At what biaxial strain in the (001) plane does the density of HfTiCN (P4/mmm) come to 9.76 g/cm³, within 0.03 g/cm³? To answer this, we ran calculations with PBEsol in VASP at a sequence of settings. Only the settings -2, -1, 0, +1 and +2 % were available for runs, and no values between them have been computed.

At -1 %, the first calculation returned 9.91 g/cm³.

Since stretching a crystal usually lowers its density, and the value found so far was too high, the search shifted to +1 %, where the result was 9.59 g/cm³.

A straight line through the last two runs reaches the target at about -0.1 %. The nearest available setting is 0 %, and the run there gave 9.75 g/cm³.

Since this is within the tolerance, the search was complete.